We are given 13 crystals of space group P3m1. We look for one whose effective electron mass equals 0.482 mₑ to within 0.020 mₑ. Each candidate is calculated separately with PBEsol+D3(BJ) in GPAW. Before these calculations, all structures had been relaxed with PBEsol. Before starting, we collect the minimum direct gap of each candidate. These results come from earlier calculations and appear in the table below.

<table>
<tr><th>candidate</th><th>minimum direct gap (eV)</th></tr>
<tr><td>MgZn2S3</td><td>2.23</td></tr>
<tr><td>InAlN2</td><td>0.93</td></tr>
<tr><td>Al2InSb3</td><td>0.66</td></tr>
<tr><td>MgBeCd2Te4</td><td>1.19</td></tr>
<tr><td>MgZn2Se3</td><td>1.44</td></tr>
<tr><td>MgZn2CdS4</td><td>1.58</td></tr>
<tr><td>Al2InP3</td><td>1.84</td></tr>
<tr><td>AlBN2</td><td>4.99</td></tr>
<tr><td>MgZn2Te3</td><td>1.32</td></tr>
<tr><td>MgZn2BeTe4</td><td>1.63</td></tr>
<tr><td>MgCdSeS</td><td>1.61</td></tr>
<tr><td>ZnBeS2</td><td>3.14</td></tr>
<tr><td>MgZnCdTe3</td><td>0.98</td></tr>
</table>

Earlier results for crystals of space group P3m1 show a trend. Those with a larger minimum direct gap mostly have a larger effective electron mass. We use this to guide the choice. The first candidate is MgZn2S3. Its effective electron mass comes out as 0.183 mₑ. The last result lies below the target. We pick AlBN2, since its minimum direct gap of 4.99 eV is larger. Its result is 0.474 mₑ. The tolerance is met. We have found the crystal after two runs.